Searching over share of Bi replaced by As for a target density in Bi4Te3 (C2/m)

The task is to find the share of Bi replaced by As at which Bi4Te3 (C2/m) has a density of 7.391 g/cm³. A result within 0.070 g/cm³ counts. We use PET-OMat-S+D3(BJ) in UPET. Runs are possible at 0, 37.5, 62.5, 75 and 100 %, and at no other setting.

Our starting point is 0 %. There the value is 8.541 g/cm³. The first run sat at the edge of the available settings. Its result was too high, so every remaining candidate lies on one side. We try 37.5 % and get 7.908 g/cm³. Draw a straight line through the last two runs. It reaches the target at about 68 %. The nearest available setting is 62.5 %. It gives 7.355 g/cm³. This is within the tolerance, and the search ends. In total we made three runs.